For InAg6Sn (P4/mmm), the biaxial strain in the (100) plane is varied until the density is 9.410 g/cm³ within 0.006 g/cm³. Each run is a PBE calculation in SIESTA. Calculations are available at -1, 0, +1 and +2 % and at no other settings.

First run at 0 % gives 9.364 g/cm³.

Next run: -1 %, chosen because the value is too low and stretching a crystal usually lowers its density. It gives 9.407 g/cm³.

This is within the tolerance, so the search ends.